This search targets a minimum direct gap of 1.963 eV (within 0.010 eV) for MgZnO2 (R3m) by varying the thickness of a film with (11-20) faces. All runs use PBEsol in GPAW. Only the settings 4.9, 6.5, 8.1 and 9.7 Å could be computed, so the answer has to be chosen from among them.

I begin at 4.9 Å, where I find 2.249 eV. I began at an extreme of the setting range and obtained a value above the target. That left settings on one side only, and I continued with 8.1 Å, which yielded 2.035 eV. Moving on in the same direction to 9.7 Å, since the last step fell short, I find 1.969 eV. The result agrees with 1.963 eV within the tolerance, which concluded the search. In total I made three runs.